Which of 17 crystals that contain oxygen has a density of 5.164 g/cm³, within 0.200 g/cm³? The candidates are calculated one by one with PBE+U in Quantum ESPRESSO. Prior to the search, the mean atomic mass of each candidate is known. These values are given below.

| candidate | structure | mean atomic mass (u) |
|---|---|---|
| TiSi2O6 | C222 | 22 |
| TiSiO4 | F-43m | 23 |
| Ba2HfTiO6 | Fm-3m | 60 |
| HfSiO4 | Cmmm | 45 |
| HfTiPb2O6 | P4mm | 74 |
| SrTiSnPbO6 | F-43m | 56 |
| HfTiO4 | P2/c | 48 |
| SrTiO3 | R3m | 37 |
| HfTiO4 | Cmmm | 48 |
| TiGe2O6 | C222 | 32 |
| ZrHfO4 | P-4m2 | 56 |
| TiSnPb2O6 | Fm-3m | 68 |
| ZrTiO4 | P-4m2 | 34 |
| Ba2TiPbO6 | Fm-3m | 63 |
| MgRh2O4 | spinel | 42 |
| SiGeO4 | Cmmm | 27 |
| V2BiSbO8 | P422 | 47 |

Earlier results for crystals that contain oxygen show that those with a higher mean atomic mass mostly have a higher density. This guides the choice of candidates.

1. Starting with ZrHfO4, the calculation gives a density of 8.074 g/cm³.
2. This is too high, so a crystal with a lower mean atomic mass is taken next: ZrTiO4, whose mean atomic mass is 34 u. It gives 5.153 g/cm³.

This identifies the crystal sought, after two runs.